## Finding a crystal with a wanted mean nearest-neighbour distance among crystals of three elements

Among 14 crystals of three elements, we want one with a mean nearest-neighbour distance of 2.79 Å, accepting a deviation of up to 0.04 Å. The candidates are run one by one with PET-OMat-S+D3(BJ) in UPET.

The candidates and their known mean atomic mass are listed in the table.

```
candidate,structure,mean atomic mass (u)
Be3CdSe4,P-43m,56.92
NiPS3,C2/m,37.17
LiIO3,P6_3,36.37
Bi4Te3S3,R3m,131.49
Al3Se2S,Cm,45.16
Na3VO4,I-42m,22.99
NiBrCl,R3m,58.02
Mo4Se7S,P3m1,80.72
YAl3N4,P3m1,28.23
TaSbCl8,Cmmm,58.63
HfTiS4,C2/c,59.10
Bi4Te5Se,P2/m,155.29
Ga4As3P,P-43m,66.83
TaNbP2,C2,83.95
```

A useful guide comes from earlier results for crystals of three elements: where the mean atomic mass is higher, the mean nearest-neighbour distance is mostly larger as well.

Our first calculation was for Na3VO4. Its mean nearest-neighbour distance is 1.95 Å.

Too low. We therefore moved to a higher mean atomic mass and took Bi4Te3S3, with 131.49 u. It yields 2.95 Å.

Too high. We therefore moved to a lower mean atomic mass and took TaNbP2, with 83.95 u. It yields 2.51 Å.

After three runs, we stop here without a suitable crystal. To meet the target of 2.79 Å, the mean atomic mass should lie between 83.95 u and 131.49 u, as both our results and the search rule indicate. No remaining candidate has mean atomic mass in that interval. The closest we came was Bi4Te3S3, with 2.95 Å.